Using GPAW 26.7.0 with revPBE, we search for the biaxial strain in the (001) plane at which the volume per atom of GaAlP2 (P-4m2) equals 21.22 Å³ within 0.03 Å³. The set of available settings is limited to -1, 0, +1 and +2 %.

The first run, at 0 %, gives 21.45 Å³. At this stage the value is too high. We know that stretching a crystal usually gives it more volume, so we move to -1 % and obtain 21.21 Å³.

This is within the tolerance, so the search stops here. If we interpolate between the runs, exactly 21.22 Å³ corresponds to about -0.96 %.